The question addressed here was at which shear strain between [11-20] and [1-100] the mean nearest-neighbour distance of YScInN3 (P3m1) would equal 2.322 Å to within 0.002 Å. It was answered with PET-OMat-S calculations in UPET. The grid of settings comprised 0, +1.5, +3 and +4.5 % only.

The first run, at 0 %, gave 2.333 Å.

A value that was too high came from the first run, which used an extreme setting. The remaining settings all lay on one side, so +3 % was taken next, with a result of 2.313 Å.

A linear estimate from the last two runs placed the target near +1.7 %, so the next run was made at +1.5 %, the closest available setting. It gave 2.323 Å.

This was within the tolerance, and the search ended.